Tuning the band gap of AlGaO3 (R3c) by biaxial strain in the (0001) plane

For AlGaO3 (R3c), the biaxial strain in the (0001) plane is varied until the band gap comes to 4.078 eV within 0.020 eV. Method: PBEsol, program: FLEUR MaX-R8.1. Relaxation of the structures had been done with LDA in advance. Runs are possible only at the following settings: -1, -0.5, 0, +0.5 and +1 %.

The first run is made at 0 %. Result: 4.153 eV. Above target. To learn the direction, −1 % is tried next: 4.301 eV. By a straight line through the two latest results, the target lies at about +0.51 %. The run at +0.5 %, nearest to it, gives 4.072 eV. This meets the target of 4.078 eV within the tolerance. No further runs were made.